The task is to find, among 15 crystals that contain selenium, a crystal with a longitudinal speed of sound of 5.43 km/s, within 0.06 km/s. Candidates are calculated one after another with r2SCAN in the unnamed plane-wave code.

The mean atomic mass is already known for each candidate and is listed below.

| candidate | structure | mean atomic mass (u) |
|---|---|---|
| Sn3Se2S | Immm | 91.0 |
| InCuSe2 | I-42d | 84.1 |
| AlGaIn2Se6 | P-6m2 | 80.0 |
| Yb4Se3S | Pm-3m | 120.1 |
| KInSe2 | R-3m | 78.0 |
| BaSe | rock salt | 108.2 |
| Zn5Se2S3 | I-4m2 | 58.1 |
| Li2HgSiSe4 | I-42m | 69.8 |
| MgCdSe2 | P-3m1 | 73.7 |
| In2AgBiSe2 | I-4m2 | 117.4 |
| InCuSe2 | P-4m2 | 84.1 |
| PdSe2 | Pa-3 | 88.1 |
| NaBiSe2 | R-3m | 97.5 |
| Ga2CuAgTeSe3 | P1 | 84.4 |
| Mg2Zn2SeS3 | P3m1 | 44.3 |

Since earlier results for crystals that contain selenium show that a higher mean atomic mass mostly comes with a lower longitudinal speed of sound, the candidates are chosen with this in mind.

The search opens with NaBiSe2. Its longitudinal speed of sound is 3.41 km/s. The value is below the target, which points to a lower mean atomic mass. Accordingly, Mg2Zn2SeS3 (mean atomic mass 44.3 u) is calculated and gives 5.43 km/s. The search ends with Mg2Zn2SeS3: its value of 5.43 km/s meets the target, after two runs in total.